### Searching crystals that contain selenium for a wanted band gap

The question is which of 12 crystals that contain selenium has a band gap of 3.1 eV, within 0.1 eV. The band gap is calculated with PBEsol0 in PySCF 2.15.1, one candidate at a time. The structures used here were relaxed beforehand with PBEsol.

For every candidate, the mean atomic mass is known in advance:

| candidate | mean atomic mass (u) |
|---|---|
| TaCu3Se4 (P-43m) | 85.93 |
| Zn2SeS (P3m1) | 60.45 |
| CdPb2Se3 (P-3m1) | 127.29 |
| GaInSe2 (Pmn2_1) | 85.62 |
| Pb2TeSe (R-3m) | 155.24 |
| SrSe (rock salt) | 83.30 |
| Pb2SeS (P3m1) | 131.36 |
| Cd2SeS (P3m1) | 83.96 |
| Ge2TeSe (R-3m) | 87.96 |
| Cd3HgTe2SeS (P3m1) | 113.01 |
| Zn4TeSe2S (P-42m) | 72.39 |
| Zn2SeS (P6_3mc) | 60.45 |

In earlier results for crystals that contain selenium, the band gap was mostly smaller where the mean atomic mass was higher. I took this as the guide for the search.

Pb2SeS comes first. The calculation gives 2.2 eV.

Below the target. Cd3HgTe2SeS has a lower mean atomic mass, 113.01 u, and gives 0.9 eV.

Against the rule of thumb, Cd3HgTe2SeS moved the value away from the target. The mean atomic mass evidently does not decide alone. I continued from there. Since the value is too low, the next choice is Zn2SeS (P3m1), whose mean atomic mass is lower at 60.45 u. The result is 3.0 eV.

So this crystal is the one that was wanted, and no further candidates need to be checked.